At which thickness of a film with (100) faces does the density of states near the Fermi level of MgIn3 (I4/mmm) reach 0.57 states/eV per atom, within 0.01 states/eV per atom? This is answered here by calculations with PBE in the unnamed plane-wave code. For reference, the available settings are 4.6, 6.9, 9.2 and 11.5 Å, and no others.

The first run, at 11.5 Å, gives 0.40 states/eV per atom.

Since the first run already used the outermost setting and fell short, only one side of the range is left to try. With 6.9 Å, the value comes out at 0.57 states/eV per atom.

The value is now close enough to 0.57 states/eV per atom, and the search ends after two runs.